# Screening crystals of space group P3m1 for a given value of isotopically pure lattice thermal conductivity at 300 K

Among 8 crystals of space group P3m1, the aim is to find a crystal with an isotopically pure lattice thermal conductivity at 300 K of 48 W/(m K), within 3 W/(m K). The calculations use PET-MAD-S 1.6 in UPET and treat one candidate at a time. For each candidate, the transverse speed of sound is already known from earlier calculations and is given below.

```
candidate    transverse speed of sound (km/s)
Al3SbAsP                                  3.2
MgZn3Te2Se2                               2.1
B3SbAsP                                   4.7
In3SbAsP                                  2.1
ScAlAs2                                   1.8
GaIn2SbAs2                                2.1
GaInN2                                    3.4
Ga3SbAsP                                  2.8
```

The search is guided by earlier results for crystals of space group P3m1, in which those with a higher transverse speed of sound mostly also have a higher isotopically pure lattice thermal conductivity at 300 K. The first result is that of GaIn2SbAs2: 10 W/(m K). The result is too low. Turning to a higher transverse speed of sound, the next candidate is Ga3SbAsP (2.8 km/s), which gives 22 W/(m K). The result lies below the target. The next candidate therefore has a higher transverse speed of sound: GaInN2, at 3.4 km/s, which gives 83 W/(m K). According to a straight line through the last two results, a transverse speed of sound of about 3.1 km/s should meet the target. The closest of the remaining crystals is Al3SbAsP, with 3.2 km/s, which gives 32 W/(m K). For reference, the transverse speed of sound sought lies in the interval from 3.2 km/s to 3.4 km/s, as follows from the results so far and the rule used to choose candidates. The untried candidates all lie outside this interval. The search therefore closes without a match, and the closest computed value is 32 W/(m K), for Al3SbAsP.